## Tuning the volume per atom of Mo3Sb7 (Im-3m) by pressure

The question is at which pressure the volume per atom of Mo3Sb7 (Im-3m) reaches 22.38 Å³, within 0.04 Å³. It is answered by calculations with PBE in Quantum ESPRESSO 7.5. At settings other than 0, 1, 2, 3 and 4 GPa, no runs could be done.

A first run is made at 0 GPa. It gives 22.57 Å³.

The current result is too high, and pressure lowers the volume per atom. This fixes the side on which the next setting is chosen. At 2 GPa the calculation gives 22.17 Å³.

Drawing a straight line through the two most recent results gives an estimate of about 1.0 GPa. At the nearest available setting, 1 GPa, the value is 22.37 Å³.

With this value the tolerance is met, and the search is complete.